### Selecting a crystal by maximum atomic spin moment among crystals that contain selenium

The aim is to find, among 16 crystals that contain selenium, one with a maximum atomic spin moment of 1.384 μB, within 0.040 μB. Candidates are calculated one at a time with PBE+D3(BJ) in GPAW.

Each candidate's mean nearest-neighbour distance, known from earlier calculations, is given in the following table.

| candidate | structure | mean nearest-neighbour distance (Å) |
|---|---|---|
| V2TeSe2S | P3m1 | 2.4709 |
| VSn4SeS9 | P3m1 | 2.5442 |
| Fe4Te3Se | P4mm | 2.4954 |
| VMoSe4 | P2_1/m | 2.5031 |
| HfVSe3S | Pm | 2.4842 |
| VSn2Te3Se3 | P3m1 | 2.7389 |
| TiVSeS3 | P3m1 | 2.4076 |
| ReMo3SeS7 | P3m1 | 2.4088 |
| Zr2VSnSe8 | P-3m1 | 2.6466 |
| V2TeSe3 | P3m1 | 2.5093 |
| VSn2Se6 | P-3m1 | 2.6518 |
| TaVSe2S2 | P3m1 | 2.4543 |
| VSn2Te3SeS2 | P3m1 | 2.6766 |
| NbV3Se4S4 | P-6m2 | 2.4329 |
| ReMo3Se4S4 | P-6m2 | 2.4507 |
| ReWMo2Se8 | P-6m2 | 2.5269 |

For crystals that contain selenium, earlier results indicate that the maximum atomic spin moment is mostly larger where the mean nearest-neighbour distance is larger, which informs the choice of candidate. Starting with TiVSeS3, the maximum atomic spin moment comes out as 0.739 μB. Too low. Next comes VSn4SeS9, whose mean nearest-neighbour distance is larger at 2.5442 Å, and it gives 1.195 μB. Zr2VSnSe8 follows, as its mean nearest-neighbour distance of 2.6466 Å is larger and the last result was too low. The result is 1.312 μB. The last two results, joined by a straight line, suggest a mean nearest-neighbour distance near 2.7096 Å. Next is VSn2Te3Se3 (2.7389 Å), the closest remaining, with 1.471 μB. Drawing a straight line through the last two results points to a mean nearest-neighbour distance of about 2.6884 Å. VSn2Te3SeS2, with 2.6766 Å, is nearest among those left and gives 1.440 μB. VSn2Se6 follows, as its mean nearest-neighbour distance of 2.6518 Å is smaller and the last result was too high. The result is 1.401 μB. The search is complete, since this crystal's result is within the tolerance.